Crystals that contain cadmium: selection of a crystal with a given formation energy

For 14 crystals that contain cadmium, the task is to find one whose formation energy equals -0.620 eV/atom within 0.050 eV/atom, by calculating the formation energy of single candidates in CP2K with PBE+D3.

The candidates and their previously known mean atomic masses are as follows.

```
candidate,mean atomic mass (u)
Zn2CdSnO4 (P4mm),53.2
Cd3As2 (Pn-3m),97.4
MgCdCl4 (C2/m),46.4
Zn3CdSeS3 (Amm2),60.5
Li2CdCl4 (spinel),38.3
Zn2Cd2SeS3 (Amm2),66.3
Zn2Cd2SeS3 (Pm),66.3
ZnCdSn2O6 (R3),51.1
CdI2 (R-3m),122.1
Zn2Cd2TeS3 (P3m1),72.4
Cd2Hg2SeS3 (P3m1),100.1
Mg2Cd2Te3Se (C2),91.9
MgCdTe2 (I-42d),98.0
CdHgBr4 (P-4m2),105.4
```

In earlier results for crystals that contain cadmium, the mean atomic mass and the formation energy mostly rise together: a higher mean atomic mass goes with a higher formation energy. This trend is used in selecting the next candidate.

Li2CdCl4 was calculated first and yielded -1.655 eV/atom. Being below the target, the result points to a higher mean atomic mass. For Cd3As2 (mean atomic mass 97.4 u), the calculation gave 0.111 eV/atom. A linear estimate from the last two points places the target near a mean atomic mass of 72.9 u. The closest remaining candidate is Zn2Cd2TeS3, at 72.4 u, which yielded -0.653 eV/atom. The target of -0.620 eV/atom is thereby met within the tolerance, and this crystal is identified as the one sought.